The aim is to find which of 14 crystals that contain cobalt has a maximum lasting d-shell moment of 0.729 μB, to within 0.100 μB. The maximum lasting d-shell moment is calculated for one candidate at a time with PBEsol+DMFT in w2dynamics 1.1.5 on the bands of Quantum ESPRESSO 7.5. Note on method: the structures were relaxed with PBEsol ahead of, and independently of, the calculations reported here. DMFT describes the paramagnet at 600 K. The candidates and their maximum instantaneous d-shell moment, as obtained in earlier calculations, are tabulated below.

```json
[
  {"candidate": "FeCo", "structure": "WC type", "max. instantaneous moment of a d shell (μB)": 1.94},
  {"candidate": "GaCo3Ge2", "structure": "P6/mmm", "max. instantaneous moment of a d shell (μB)": 1.38},
  {"candidate": "Fe2CoNi", "structure": "I4/mmm", "max. instantaneous moment of a d shell (μB)": 2.39},
  {"candidate": "Mn2GaCo", "structure": "F-43m", "max. instantaneous moment of a d shell (μB)": 2.98},
  {"candidate": "VCo2", "structure": "Immm", "max. instantaneous moment of a d shell (μB)": 1.86},
  {"candidate": "CaCo2Si2", "structure": "I4/mmm", "max. instantaneous moment of a d shell (μB)": 1.35},
  {"candidate": "InCo4Sn2Sb", "structure": "I4/mmm", "max. instantaneous moment of a d shell (μB)": 1.34},
  {"candidate": "CoPt", "structure": "P4/mmm", "max. instantaneous moment of a d shell (μB)": 1.78},
  {"candidate": "Mn4Co2SiGe", "structure": "P-4m2", "max. instantaneous moment of a d shell (μB)": 3.14},
  {"candidate": "CdCo6Cu2Si3", "structure": "Cmmm", "max. instantaneous moment of a d shell (μB)": 1.35},
  {"candidate": "Co3Pt", "structure": "Cu3Au type", "max. instantaneous moment of a d shell (μB)": 1.67},
  {"candidate": "ZrGa5Co", "structure": "P4/mmm", "max. instantaneous moment of a d shell (μB)": 1.34},
  {"candidate": "Mn3GaCo4", "structure": "P4/mmm", "max. instantaneous moment of a d shell (μB)": 3.50},
  {"candidate": "CoPt7", "structure": "Fm-3m", "max. instantaneous moment of a d shell (μB)": 2.02}
]
```

Previous results show a tendency, within crystals that contain cobalt, for a larger maximum instantaneous d-shell moment to go with a larger maximum lasting d-shell moment. This informs the order in which candidates are examined. Starting with VCo2 gives a maximum lasting d-shell moment of 0.350 μB. The value falls short of the target, so the next candidate should have a larger maximum instantaneous d-shell moment. CoPt7, at 2.02 μB, gives 1.899 μB. Drawing a straight line through the two latest results gives a maximum instantaneous d-shell moment of about 1.90 μB. FeCo, with 1.94 μB, is the nearest of those remaining and gives 0.663 μB. The result is within tolerance of the target, which identifies this as the crystal sought.